Objective: a uniaxial stress of 4.555 GPa ± 0.500 GPa for TiSi2 (Fddd), reached by adjusting the strain along [010] under uniaxial stress. Method: LDA, run in CP2K. The available settings are limited to -1.5, -0.75, +0.75 and +1.5 %, and no runs are possible in between.

Starting at -0.75 %, the result is -2.705 GPa. Status: the value is too low. It is known that more stretching needs more tensile stress. Setting +1.5 % lies on the side this indicates, and its result is 4.708 GPa. That meets the target of 4.555 GPa within the set tolerance, so no further runs are needed. Interpolation gives approximately +1.454 % for an exact value of 4.555 GPa.